The task is to find the biaxial strain in the (001) plane at which the density of In8CuAg3 (C222) reaches 8.530 g/cm³, to within 0.020 g/cm³. Calculations with PET-MAD-S 1.6 in UPET are used to answer it. The settings that can be calculated are -4.5, -3, -1.5 and 0 %. Values in between cannot be run.

A first calculation at 0 % yields 8.307 g/cm³.

With the current result too low, the search moves to −3 %, because stretching a crystal usually lowers its density. The new value is 8.531 g/cm³. That lies within tolerance, and no further runs are needed.